**Adjusting strain along [11-20] under uniaxial stress to reach a specified refractive index in Ca3P2 (P-3m1)**

At which strain along [11-20] under uniaxial stress does the refractive index of Ca3P2 (P-3m1) reach 2.872, within 0.006? Calculations with PBEsol in VASP are used to find it. Runs are possible at -2, -1, 0, +1 and +2 % only.

Starting at -2 % gives 2.756. Because the first run sat at the edge of the range and its value was too low, the search can only move in one direction. 0 % is next and yields 2.804. The last two results, joined by a straight line, reach the target at about +2.8 %. At +2 %, the nearest available setting, the result is 2.868. This is within the tolerance, and the search ends after three runs.